# Locating a required band gap among crystals that contain hydrogen

Among 9 crystals that contain hydrogen, a crystal with a band gap of 0.9 eV, within 0.2 eV, is sought. Candidates are calculated one after another with LDA, using Quantum ESPRESSO 7.5. The underlying structures are those obtained from an earlier relaxation with r2SCAN+D3(BJ).

Values of mean atomic mass, already available for each candidate, are as follows.

```
candidate         mean atomic mass (u)
HgH4C3NCl2 (P-1)                  29.6
AlHO2 (Cmc2_1)                    15.0
ZnAu2SiH8 (P3m1)                  41.3
ScHO2 (Pnma)                      19.5
H2O (I4_1/amd)                     6.0
ZnCdH4O4 (P2/m)                   24.6
Mg3H4O5 (P-3m1)                   13.1
H2O (Cmc2_1)                       6.0
ScHO2 (Cmc2_1)                    19.5
```

The choice of the next candidate is guided by earlier results for crystals that contain hydrogen, in which a higher mean atomic mass is mostly accompanied by a smaller band gap.

For ScHO2 (Pnma), the first candidate, the result is 4.6 eV. Because the result lies above the target, the choice falls on a crystal with a higher mean atomic mass, namely HgH4C3NCl2 (29.6 u). The calculated value is 2.4 eV. This is above the target, so a crystal with a higher mean atomic mass is taken next. The choice is ZnAu2SiH8, whose mean atomic mass is 41.3 u, and it gives 0.0 eV. The search is concluded without a match. On the basis of the results so far and the rule guiding the search, the desired crystal should have a mean atomic mass between 29.6 u and 41.3 u, yet none of the untried candidates falls within that interval. The closest result was that of ZnAu2SiH8, at 0.0 eV.